The aim was to find the biaxial strain in the (001) plane that brings the volume per atom of FeOF (Pmn2_1) to 10.660 Å³, within a tolerance of 0.020 Å³, on the basis of r2SCAN calculations carried out in VASP. Runs can be carried out only at -3.6, -2.4, -1.2 and 0 %, with no intermediate settings.

A first calculation at 0 % gives a value of 10.863 Å³. So far the value is too high. It is known that stretching a crystal usually gives it more volume, and the search therefore continues with −2.4 %, for which we obtain 10.670 Å³. The result lies close enough to 10.660 Å³ to fall within the tolerance, and no further runs are needed.